# Finding the share of Al replaced by Ga at which AlCdSbTe (R3m) reaches a target volume per atom

At which share of Al replaced by Ga does the volume per atom of AlCdSbTe (R3m) come to 31.996 Å³, within 0.008 Å³? This is determined with r2SCAN in the unnamed code. Runs exist for 0, 33.3, 66.7 and 100 % and for no other setting.

A first run at 66.7 % gives 31.898 Å³.

The result is below the target. To find the direction, a second run is made at 0 %, which gives 32.001 Å³. The result matches the target of 31.996 Å³ within tolerance, and no further runs are needed.